Tuning the lattice parameter a of NbN (WC type) by share of Nb replaced by Bi

We seek the share of Nb replaced by Bi that brings the lattice parameter a of NbN (WC type) to 2.9372 Å, within 0.0050 Å, using PBEsol calculations in Quantum ESPRESSO 7.5. Runs can be made only at 0, 5.56, 12.5 and 25 %.

At 5.56 %, the first run gives 2.9522 Å.

The value is too high. One run does not give the direction, so a second run follows at 0 %: 2.9353 Å. The target is 2.9372 Å, and this result is within the tolerance. Total: two runs.